### Which of the films that contain tellurium reaches a given ionisation energy

This part of the data set asks which of 15 films that contain tellurium has an ionisation energy of 4.907 eV, within 0.050 eV. The ionisation energy is calculated for one candidate at a time with PBE in VASP. Earlier calculations give the band gap for every candidate, as shown in the following table.

\begin{tabular}{lrrr}
\hline
candidate & crystal structure & film & band gap (eV) \\
\hline
MgHg2Te2Se(100) & I-4m2 & 4.6 Å & 1.221 \\
CaHfTeO2(100) & I4mm & 3.8 Å & 1.643 \\
Ge3TeSeS(010) & Cm & 8.0 Å & 0.761 \\
AlCuTe2(110) & I-42d & 6.5 Å & 0.291 \\
GeSnTeSe(11-20) & R3m & 6.4 Å & 0.549 \\
Zn5TeSe2S2(11-20) & R3m & 6.1 Å & 2.062 \\
CdHgTeS(11-20) & P3m1 & 8.9 Å & 1.069 \\
GeSn4Te4Se(11-20) & R3m & 8.8 Å & 0.626 \\
MgZnTe2(110) & Pmc2\_1 & 7.8 Å & 2.100 \\
Hg2TeSe(11-20) & P3m1 & 6.9 Å & 0.981 \\
Zn5Te2SeS2(010) & Imm2 & 4.1 Å & 1.660 \\
HgTe(10-10) & P3\_221 & 15.1 Å & 0.844 \\
Ge2PbTe3(11-20) & – & 13 Å, Pb at the surface & 0.502 \\
CaTiTeO2(11-20) & P3m1 & 5.5 Å & 0.802 \\
GeTe(11-20) & R3m & 10.6 Å & 0.642 \\
\hline
\end{tabular}

For films that contain tellurium, the band gap and the ionisation energy have mostly risen together in earlier results. Those with a larger band gap tend to have a higher ionisation energy, and this guides the choice.

1. For the first candidate, GeTe(11-20), the calculation gives 4.839 eV.
2. To bring the result up, the search picks a crystal with a larger band gap: Ge3TeSeS(010) (0.761 eV). It gives 4.938 eV.

Ge3TeSeS(010) meets the target with 4.938 eV. The search took two runs.